The pressure at which the density of BaCaZr2O6 (P4/mmm) reaches 5.51 g/cm³, within 0.01 g/cm³, was determined from rigid-ion Morse calculations performed with LAMMPS. Runs can be performed only at the settings 0, 2.5, 5 and 10 GPa, and no intermediate values are accessible.

At 0 GPa, a value of 5.26 g/cm³ was obtained. The value obtained so far was too low. Since pressure raises the density, the search moved to 2.5 GPa, which gave 5.33 g/cm³. A linear estimate based on the last two results places the target near 8.9 GPa. The closest available setting is 10 GPa, at which 5.52 g/cm³ was obtained. This result agrees with the target within the tolerance, so that no further runs were required.